The aim here is a volume per atom of 14.532 Å³ for Li2AuGe (F-43m), to within 0.040 Å³, by adjusting the pressure. Each trial is a calculation with PBE in VASP 6.6.1. The calculations can only be carried out at a fixed set of settings, namely 0, 1.5, 3 and 4.5 GPa.

At 0 GPa, the starting point, the result is 15.165 Å³. It is known that pressure lowers the volume per atom. Because the result obtained so far is too high, the next run uses 3 GPa, and it yields 14.538 Å³. This is close enough to the target of 14.532 Å³, so the search stops after two runs.